Runs with PBE in GPAW 26.7.0 determine at which strain along [001] under uniaxial stress the volume per atom of Ge5SnTe4Se2 (Cm) comes to 27.6 Å³, within 0.1 Å³. Runs can be made at -2, -1, 0, +1 and +2 % and at no other settings.

At +2 %, the first run yields 27.9 Å³.

Because stretching a crystal usually gives it more volume, a value that is too high points to the next setting, +1 %. It gives 27.6 Å³.

The result meets the target of 27.6 Å³ within tolerance, so the search stops here, after two runs.